### Matching a set minimum direct gap across crystals that contain aluminium

Among 12 crystals that contain aluminium, one with a minimum direct gap of 2.81 eV is sought. The tolerance is 0.07 eV. Calculations run one by one with SIESTA 5.4.2 and PW91. The volume per atom of every candidate is known from earlier calculations. It is listed below.

```json
[
  {"candidate": "AlGaIn2O6 (P-6m2)", "volume per atom (Å³)": 11.8},
  {"candidate": "AlBN2 (Cm)", "volume per atom (Å³)": 8.9},
  {"candidate": "Lu2YAlO6 (R32)", "volume per atom (Å³)": 13.7},
  {"candidate": "AlInO3 (R-3c)", "volume per atom (Å³)": 10.3},
  {"candidate": "SrZrAl2O6 (P4/mmm)", "volume per atom (Å³)": 10.3},
  {"candidate": "AlInCu2O4 (P2/m)", "volume per atom (Å³)": 12.2},
  {"candidate": "Al2O3 (C2/m)", "volume per atom (Å³)": 9.7},
  {"candidate": "AlGa2N3 (P3m1)", "volume per atom (Å³)": 11.5},
  {"candidate": "AlIn4P5 (I-4)", "volume per atom (Å³)": 25.6},
  {"candidate": "ScAl2BN4 (Pm)", "volume per atom (Å³)": 10.2},
  {"candidate": "BaZrAl2O6 (P4/mmm)", "volume per atom (Å³)": 10.8},
  {"candidate": "ScAl2InN4 (Pm)", "volume per atom (Å³)": 13.0}
]
```

Among crystals that contain aluminium, a larger volume per atom mostly goes with a smaller minimum direct gap. This rule comes from earlier results. It is used to pick the next candidate.

1. Candidate one is Al2O3. The calculated value is 4.68 eV.
2. The target is lower. Hence Lu2YAlO6 is tried, whose volume per atom is larger at 13.7 Å³. Its value is 2.77 eV.

With 2.77 eV, Lu2YAlO6 lies within the tolerance. The search is complete after two runs.